A minimum direct gap of 2.57 eV, to within 0.10 eV, is sought among 13 crystals that contain aluminium. Each candidate in turn is calculated with r2SCAN0 in VASP. Each structure had first been relaxed with PBE. The mean atomic mass of each candidate is already known and is listed below.

| candidate | structure | mean atomic mass (u) |
|---|---|---|
| LaSc2AlN4 | P2/m | 39.0 |
| Al2In3Sb3P2 | Imm2 | 82.6 |
| ScAlN2 | P-3m1 | 25.0 |
| AlGa3Sb4 | P3m1 | 90.4 |
| LuScAlBiO6 | R3 | 55.2 |
| ScAlN2 | P4/mmm | 25.0 |
| AlGaBiP | Pmm2 | 84.2 |
| La2AlGaO6 | R-3 | 47.1 |
| Sc2AlInN4 | Pmmm | 36.0 |
| Al3As2P | I-4m2 | 43.6 |
| Al3SbAs2 | Pm | 58.8 |
| AlGaBiSb | Pmm2 | 106.9 |
| AlP | wurtzite | 29.0 |

For crystals that contain aluminium, previous results indicate that the mean atomic mass and the minimum direct gap tend to move in opposite directions, a higher mean atomic mass mostly accompanying a smaller minimum direct gap. The next candidate is chosen with this in mind. The search starts with LuScAlBiO6, which gives 4.71 eV. Since the result exceeds the target, AlGa3Sb4 is chosen next for its higher mean atomic mass of 90.4 u. Its value is 1.50 eV. A linear estimate from the last two results places the target at a mean atomic mass of about 78.7 u. The nearest remaining candidate is Al2In3Sb3P2, at 82.6 u, which yields 1.67 eV. Since the result falls short of the target, Al3SbAs2 is chosen next for its lower mean atomic mass of 58.8 u. Its value is 2.58 eV. Being within the tolerance, this crystal satisfies the search, and no further candidates are examined.